**Searching films with (010) faces for a target ionisation energy**

We look for a crystal among 11 films with (010) faces whose ionisation energy is 6.14 eV, to within 0.10 eV. Each candidate is calculated separately with PBEsol, using Quantum ESPRESSO 7.5. The following table gives, for each candidate, the band gap as found in earlier calculations.

```
candidate        crystal structure   film  band gap (eV)
SnS(010)                      Pnma  4.0 Å           1.21
Y2AlGaN4(010)                   Cm  5.2 Å           1.19
TiO2(010)                   P2_1/c  4.9 Å           2.87
Al3GaSb3P(010)                  Cm  8.5 Å           0.74
Cs2BrClO6(010)                  Cm  6.4 Å           4.40
MgZn2Te2Se(010)               Imm2  6.4 Å           1.43
Mg4CdO5(010)                  Immm  4.4 Å           2.21
ZrHfO4(010)                   Pmmn  3.6 Å           3.65
Mg2CdO3(010)                  Immm  4.4 Å           1.76
NaHO(010)                   P2_1/m  5.1 Å           2.53
YTaO4(010)                  P2_1/c  4.9 Å           4.33
```

Previous results for films with (010) faces suggest a rule we can use here: a larger band gap mostly comes with a higher ionisation energy. We pick candidates accordingly.

We begin with Al3GaSb3P(010). Result: 4.97 eV. The result is below the target. We therefore choose a candidate with a larger band gap, namely Mg4CdO5(010) (2.21 eV), and obtain 5.16 eV. Since we are below the target, we move to a larger band gap. ZrHfO4(010), at 3.65 eV, gives 6.13 eV. Hence this crystal is the one we set out to find, and the search ends.